Tuning the volume per atom of Si2N2O (Cmc2_1) by strain along [010] under uniaxial stress

Task: find the strain along [010] under uniaxial stress at which the volume per atom of Si2N2O (Cmc2_1) reaches 12.180 Å³, within 0.020 Å³. Calculations with PET-OMat-S in UPET 0.3.1 answer this. Runs are possible only at 0, +1, +2 and +3 %.

A first calculation at 0 % returns 12.150 Å³.

Because stretching a crystal usually gives it more volume, a value that is too low calls for a move toward +2 %. There the result is 12.309 Å³.

Results at 0 % and +2 % bracket the target. The next run is at +1 %, in between, giving 12.232 Å³.

Between 0 % and +1 %, two neighbouring settings, the result passes 12.180 Å³. Neither is close enough. 0 % is nearest, with 12.150 Å³. By a straight line, the target would be reached at about +0.4 %.

All runs described above are listed below in the order they were made.

| strain (%) | volume per atom (Å³) |
|---|---|
| 0 | 12.150 |
| 2 | 12.309 |
| 1 | 12.232 |